We now ask which of 8 crystals of space group P1 has a minimum direct gap of 4.62 eV, within 0.10 eV. The minimum direct gap is calculated with PBE in GPAW 26.7.0, one candidate at a time. The crystal structures used here had been relaxed beforehand with r2SCAN.

The table below lists the mean atomic mass of each candidate, which is already known.

```
candidate      mean atomic mass (u)
Be4Se3S5                      36.11
Mg4Se3S5                      41.20
Zr3HfSe8                      90.33
Ba4Se3S5                      78.88
Mg3Si2Ge2SnN8                 31.57
Zr3HfO8                       48.35
SiGeO4                        27.45
Mg3ZnSi2Ge2N8                 28.24
```

Among crystals of space group P1, a higher mean atomic mass has mostly gone together with a smaller minimum direct gap in earlier results. This helps us decide which candidate to try next.

The calculation for Zr3HfO8 comes first and gives 3.77 eV. That lies below the target, so we look for a lower mean atomic mass. The choice is Be4Se3S5, whose mean atomic mass is 36.11 u, and the result is 0.86 eV. For Be4Se3S5, the value went the wrong way, contrary to the rule of thumb. The mean atomic mass evidently does not decide everything, and the search goes on. We are below the target, and a crystal with a lower mean atomic mass comes next: Mg3ZnSi2Ge2N8, at 28.24 u. Its result is 3.42 eV. Since the value is too low, the next candidate should have a lower mean atomic mass. We take SiGeO4, with 27.45 u, which gives 4.62 eV. Since this falls within the tolerance, this crystal is the answer, found after four runs.